Finding the biaxial strain in the (010) plane that gives CdHgTeSe (Pmm2) a chosen band gap

We asked at which biaxial strain in the (010) plane the band gap of CdHgTeSe (Pmm2) reaches 0.31 eV, to within 0.01 eV, and answered this with HSE06 calculations in VASP 6.6.1. The geometries entering these calculations come from a prior relaxation with r2SCAN. The setting can take only the values 0, +1, +2 and +3 %, and no other values were available for the calculations.

At +3 %, the first calculation yields 0.23 eV.
Because the first run was made at an extreme setting and its value came out too low, the search can move in one direction only. With +1 %, the result is 0.40 eV.
Fitting a straight line to the last two points gives an estimate of about +2.1 %. The next run is at the nearest available setting, +2 %, and gives 0.31 eV.
This is within the tolerance, so the search is complete.